Calculations with PBE, carried out in VASP, were used to determine the biaxial strain in the (001) plane at which the minimum direct gap of SiGe5N8 (I-4) equals 2.169 eV within 0.010 eV. Prior to these calculations, all structures had been relaxed using PBEsol. Calculations are available only at the following settings: -0.75, 0, +0.75 and +1.5 %.

A first calculation at -0.75 % gives 2.246 eV. A value that is too high at the outermost setting leaves only one direction open. This was the outcome of the first run, and the search continued with +0.75 %, which gave 2.083 eV.

A linear estimate from the last two results places the target near -0.04 %. The closest setting, 0 %, gives 2.167 eV. This is within the tolerance, and the search ends here.

All of the runs described in this section appear in the table below, ordered as they were performed.

```
strain (%)	minimum direct gap (eV)
-0.75	2.246
0.75	2.083
0	2.167
```